**Finding a wanted shear modulus among crystals that contain tin**

My question here is which of 14 crystals that contain tin reaches a shear modulus of 53.3 GPa, with a tolerance of 3.0 GPa. I answered it by calculating candidates one after another with SevenNet-0 in SevenNet 0.13.0.

For each candidate I already have the volume per atom from previous calculations, which the following table lists.

| candidate | structure | volume per atom (Å³) |
|---|---|---|
| Al2SnPbO6 | R3 | 11.3 |
| Li2SnF6 | P-31m | 11.4 |
| CaMg2Sn2S5 | I4/mmm | 22.4 |
| NiCu2Sn | Amm2 | 13.8 |
| Si3Ge2SnN8 | Pm | 12.3 |
| CuAuSn2 | Imm2 | 21.6 |
| Co2Cu2AgAuSn2 | Pmmm | 15.5 |
| ZrSiGeSnO8 | Pmmm | 11.0 |
| CaTa2SnO7 | Imma | 13.7 |
| NbFe6Sn6 | P6/mmm | 16.8 |
| BaSnSO2 | P4/mmm | 18.4 |
| CuAgHgSnSe4 | Ama2 | 27.3 |
| SrMoSnO6 | P312 | 15.0 |
| Mg2HfSnO6 | R3 | 11.6 |

For crystals that contain tin, previous results indicate that the shear modulus is mostly lower when the volume per atom is larger. This tells me which candidate to take next.

A first calculation, for Al2SnPbO6, gives 65.8 GPa. Since the value exceeds the target, the next candidate should have a larger volume per atom. I chose CaTa2SnO7 (13.7 Å³) and obtained 79.9 GPa. Contrary to expectation, CaTa2SnO7 moves the result away from the target. The volume per atom is thus only a partial guide, but I keep to the search. As the value is too high, I went on to BaSnSO2, whose volume per atom of 18.4 Å³ is larger. The calculation gives 53.4 GPa. With this, I have found the crystal sought. The search took three runs.